Finding the share of Se replaced by Te that gives Pt3Se4S2 (single layer) the wanted band gap

At which share of Se replaced by Te does the band gap of Pt3Se4S2 (single layer) reach 1.22 eV, within 0.08 eV? To answer this, we ran PBEsol calculations in VASP. The available runs cover 0, 25, 50, 75 and 100 %, and nothing in between or beyond.

A first calculation at 75 % comes out at 0.48 eV. Too low so far. To see which way the value moves, we add a run at 25 %, which gives 0.98 eV.

The last two points, joined by a straight line, hit the target at about 1 %. At 0 %, the nearest setting on offer, the result is 1.39 eV. No setting hits the target of 1.22 eV. The results for 0 % and 25 %, which are neighbours, lie on either side of it, but neither is within the tolerance. The closer of the two is 0 %, with 1.39 eV. A straight line between the two results reaches the target at about 10 %.